Matching a required effective hole mass within crystals that contain antimony

Which of 10 crystals that contain antimony has an effective hole mass of 0.169 mₑ, within 0.009 mₑ? The effective hole mass is calculated with PBEsol in ABINIT 10.8.3, one candidate at a time. Earlier calculations provide the minimum direct gap listed below for each candidate.

| candidate | structure | minimum direct gap (eV) |
|---|---|---|
| Li3Sb | Fm-3m | 2.4 |
| Al2SbAs | P-4m2 | 0.6 |
| LiSbS2 | P3m1 | 0.7 |
| Ga5SbP4 | I-4m2 | 0.7 |
| Al2InSb3 | P3m1 | 0.7 |
| AlGa2Sb2P | I-4m2 | 0.5 |
| Li2SbPO6 | R-3 | 2.4 |
| Al4SbAs3 | I-42m | 1.0 |
| InAlSb2 | P-4m2 | 0.5 |
| Hf4CoIr3Sb4 | P-43m | 1.2 |

Within crystals that contain antimony, earlier results show minimum direct gap and effective hole mass mostly rising together, a larger minimum direct gap with a larger effective hole mass. This guides the search. For Li3Sb, the first candidate, the effective hole mass is 0.279 mₑ. The value lies above the target, so Hf4CoIr3Sb4 is chosen for its smaller minimum direct gap, 1.2 eV. It yields 0.345 mₑ. The rule of thumb fails for Hf4CoIr3Sb4, whose result lies further from the target. The minimum direct gap is not the only factor. Since the result is too high, the next candidate has a smaller minimum direct gap. For Al4SbAs3 (1.0 eV), we obtain 0.210 mₑ. Too high. Next is a crystal with a smaller minimum direct gap: Ga5SbP4, at 0.7 eV. It gives 0.171 mₑ. This is within the tolerance, and the search stops at this crystal after four runs.